Search for a target substitution energy in a set of phosphorus-doped crystals

Which of 13 phosphorus-doped crystals has a substitution energy of 6.08 eV, within 0.20 eV? The substitution energy is calculated for one candidate at a time with r2SCAN in the unnamed code. The table below lists the change in volume per atom of each candidate, taken from previous calculations.

```
candidate   crystal structure                     defect  change in volume (%)
HgS               zinc blende  P-doped, cell of 32 atoms                  -0.4
ZnHgSeS                  Pmm2  P-doped, cell of 32 atoms                  -1.0
YGaO3                    Pnma  P-doped, cell of 40 atoms                   4.1
ZnWO4                    P2/c  P-doped, cell of 24 atoms                  17.9
InHO2                  Pmn2_1  P-doped, cell of 32 atoms                   7.1
WB3                      R-3m  P-doped, cell of 32 atoms                   2.6
W2MoN3                    R32  P-doped, cell of 24 atoms                   4.0
TiS                   WC type  P-doped, cell of 54 atoms                   0.2
ThGeTe                 I4/mmm  P-doped, cell of 30 atoms                  -1.5
CdHgS2                 Pna2_1  P-doped, cell of 32 atoms                  -0.2
NaCrS2                   R-3m  P-doped, cell of 28 atoms                   0.4
MgZn2Cd2S5                R3m  P-doped, cell of 40 atoms                   0.5
BaRuO3               P6_3/mmc  P-doped, cell of 30 atoms                   4.3
```

Earlier results for phosphorus-doped crystals show that those with a larger change in volume per atom mostly also have a higher substitution energy. This relation guides the choice of the next candidate.

The first candidate is P-doped BaRuO3, with a substitution energy of 4.43 eV.

Since the value falls short of the target, the next candidate has a larger change in volume per atom. This is P-doped InHO2 (7.1 %), which yields 6.07 eV.

The search concludes with P-doped InHO2, which gives 6.07 eV. In all, two runs were made.